Which of 11 crystals that contain gallium has a minimum optical phonon frequency of 22.9 cm⁻¹, within 5.0 cm⁻¹? The minimum optical phonon frequency is calculated with PET-OMat-S in UPET, one candidate at a time. From earlier calculations, the candidates have the following volumes per atom:

```
candidate    structure  volume per atom (Å³)
Ga4TeSeS2           Pm                27.073
Al4Ga4As3P5         Cm                21.865
LuGaIn2O6        P-6m2                13.194
Ga2In4SbAs5         C2                28.713
AlGa5N6             R3                11.560
Al2Ga6PN7           Cm                12.426
La2Ga5In5Co      I-4m2                23.893
Ga5As4P            I-4                23.191
CrGaFeCo         F-43m                12.386
TiGaRu2         P4/mmm                14.178
Ga2TlCuTe4       I-42m                34.036
```

For crystals that contain gallium, earlier results link volume per atom and minimum optical phonon frequency: where the volume per atom is larger, the minimum optical phonon frequency is mostly lower. This trend guides the choice.

For the first candidate, LuGaIn2O6, the result is 61.2 cm⁻¹. This is too high, so the next candidate has a larger volume per atom: Al4Ga4As3P5, at 21.865 Å³. It gives 62.7 cm⁻¹. For Al4Ga4As3P5, the result lies further from the target than before. This shows that the volume per atom does not determine everything. With the last result too high, Ga2In4SbAs5 follows (volume per atom 28.713 Å³, which is larger), and it gives 49.6 cm⁻¹. Too high, so we move to a larger volume per atom. For Ga2TlCuTe4, with 34.036 Å³, the result is 20.2 cm⁻¹. Its value matches the target of 22.9 cm⁻¹ within the tolerance, so this is the crystal we were looking for.